### Finding the biaxial strain in the (100) plane that gives GaInCuAgSe4 (I-4) a wanted density

We want the density of GaInCuAgSe4 (I-4) to be 5.48 g/cm³, within 0.01 g/cm³, and vary the biaxial strain in the (100) plane to get there. The calculations use HSE06 in VASP 6.6.1. The calculations are limited to 0, +1, +2 and +3 %, and no other settings are possible.

The first run, at 0 %, gives 5.58 g/cm³. Current value: too high. Because stretching a crystal usually lowers its density, the search moves toward +2 %. Result: 5.51 g/cm³. The linear estimate from the last two runs is about +2.9 %. The nearest setting that can be used is +3 %. It gives 5.48 g/cm³. This is within the tolerance, so the search stops here.